## Among crystals that contain silicon: which crystal has the minimum direct gap we need

Our candidates are 11 crystals that contain silicon. The goal is a minimum direct gap of 5.366 eV, within 0.200 eV. Each calculation uses PBE in GPAW 26.7.0 and covers one crystal. We did not relax the structures with the same method. That step was done with r2SCAN. The mean atomic mass is already known for every candidate. Here it is:

```
candidate     structure  mean atomic mass (u)
Si3GeO8            Fmm2                 23.74
Si3GeO8           P-4m2                 23.74
Mg2Si      antifluorite                 25.56
Si3SnO8            Fmm2                 27.58
SiGeP2O            P2_1                 35.73
Si5PbN8            R-3m                 32.83
TiSi3O8              P3                 21.68
TiSiO4            F-43m                 23.32
SiGe3              Imm2                 61.49
Si3CO8             Fmm2                 18.69
Y2Si2O7            C2/m                 31.45
```

Earlier results for crystals that contain silicon show that those with a higher mean atomic mass mostly have a smaller minimum direct gap. We use this to guide the choice.

We begin with Si3GeO8 (Fmm2) and get 4.870 eV. This is too low, so we go to a crystal with a lower mean atomic mass. That is TiSi3O8, with 21.68 u. Its result is 4.231 eV. The rule of thumb fails for TiSi3O8. Its result is further from the target. Other things matter besides the mean atomic mass. We go on. We are below the target. So we look for a lower mean atomic mass. Si3CO8, at 18.69 u, gives 5.486 eV. That is close enough to 5.366 eV. This crystal is the one we wanted.